GeC (R-3m): setting the phonon-limited electron mobility at 300 K in the strained plane by means of the biaxial strain in the (0001) plane

Which biaxial strain in the (0001) plane brings the phonon-limited electron mobility at 300 K in the strained plane of GeC (R-3m) to 507.1 cm²/(V s), within 10.0 cm²/(V s), was established by successive PBEsol calculations with Quantum ESPRESSO 7.5. The mobility also draws on other calculations: HSE06 bands from VASP, and GGA electron–phonon couplings from Quantum ESPRESSO. Only the settings -2.4, -1.2, 0, +1.2 and +2.4 % can be examined, as the runs are restricted to these values.

At +2.4 %, the initial run yields 262.3 cm²/(V s). With the first run placed at one end of the range of settings and its result too low, the remaining candidates all lay on one side, and the following run, at +1.2 %, gave 303.9 cm²/(V s). The previous step fell short of the target, so the setting was taken further, to 0 %, where the value is 390.2 cm²/(V s). Drawing a straight line through the last two points suggests a setting of about -1.6 %. The calculation at -1.2 %, the nearest possible value, gives 458.3 cm²/(V s). A linear estimate based on the two most recent runs places the target near -2.1 %, so the next calculation is made at -2.4 %, the closest available setting. It yields 503.0 cm²/(V s). This is close enough to the target of 507.1 cm²/(V s), and the search ended after five runs.